Among 8 crystals of space group Pmmm that contain oxygen, a crystal with a formation energy of -2.5961 eV/atom, within 0.0400 eV/atom, is sought. Candidates are calculated one after the other with PBE in CP2K. Earlier calculations provide the mean nearest-neighbour distance of every candidate, as shown below.

```
candidate   mean nearest-neighbour distance (Å)
BaSrTiSnO6                                2.181
IrWO4                                     1.975
HfSiGe2O8                                 1.900
NbWO4                                     2.001
BaSrZrHfO6                                2.255
SiGe3O8                                   1.870
BaSrZrSnO6                                2.267
BaSrHfSnO6                                2.247
```

Among crystals of space group Pmmm that contain oxygen, a larger mean nearest-neighbour distance has mostly been found together with a lower formation energy in earlier results. The choice of the next candidate is guided by this. A first calculation was made for HfSiGe2O8, giving -2.1504 eV/atom. The last result lies above the target, which points to a crystal with a larger mean nearest-neighbour distance. NbWO4, at 2.001 Å, produces -2.1710 eV/atom. Since the result was too high, BaSrTiSnO6 was chosen next for its larger mean nearest-neighbour distance of 2.181 Å. A value of -2.5737 eV/atom was obtained. The result matches the target, -2.5961 eV/atom, and this crystal is accepted. The search is completed after three runs.